The aim here is to find the strain along [110] under uniaxial stress at which the minimum direct gap of Cu2HgSiTe4 (I-42m) reaches 0.27 eV, within 0.01 eV. This is done with calculations using r2SCAN+D3(BJ) in GPAW. Before these calculations, the crystal structures were relaxed with r2SCAN, which is another method. Only a fixed set of settings is available for the runs, namely -0.75, 0, +0.75 and +1.5 %.

The first run, at 0 %, gives 0.35 eV.

The value is above the target. Since a single run does not show the direction, a second run at +1.5 % is needed, and it gives 0.27 eV. Since this lies within the tolerance, no further runs are needed.